This section looks for an ionisation energy of 4.559 eV, within 0.050 eV, among 11 films that contain tellurium. We compute the ionisation energy of each candidate separately, with PBEsol in GPAW. Earlier calculations give the mean nearest-neighbour distance of each candidate. The table lists these values.

```
candidate,crystal structure,film,mean nearest-neighbour distance (Å)
GeSnTe2(11-20),C2/m,8.6 Å,2.817
Y2TeO2(100),I4/mmm,3.9 Å,2.273
GaAuTe2(11-20),R3m,4.4 Å,2.605
KNaLi2Te2(110),Pmma,4.6 Å,2.815
BiSbTe2Se(010),Cm,6.4 Å,2.764
CaTe(110),rock salt,4.5 Å,2.991
Bi3SbTe3S3(010),Cm,6.3 Å,2.648
CdHgTeS(11-20),R3m,8.7 Å,2.566
Ti3Sn3Te2S10(110),–,"8 Å, Te at the surface",2.422
Cd2TeSe(010),Pmn2_1,8.9 Å,2.647
SnPb2TeSe2(010),Imm2,12.4 Å,2.881
```

In earlier results for films that contain tellurium, the mean nearest-neighbour distance and the ionisation energy mostly move in opposite directions. A larger mean nearest-neighbour distance thus points to a lower ionisation energy. This guides the choice.

First comes Bi3SbTe3S3(010). Its result is 5.042 eV.

This is too high. So a crystal with a larger mean nearest-neighbour distance is next: KNaLi2Te2(110), with a mean nearest-neighbour distance of 2.815 Å. It gives 3.965 eV.

A linear estimate from the last two results points to a mean nearest-neighbour distance near 2.723 Å. The closest remaining candidate is BiSbTe2Se(010) (2.764 Å). Its result is 4.588 eV.

This crystal meets the target of 4.559 eV. No more candidates need testing.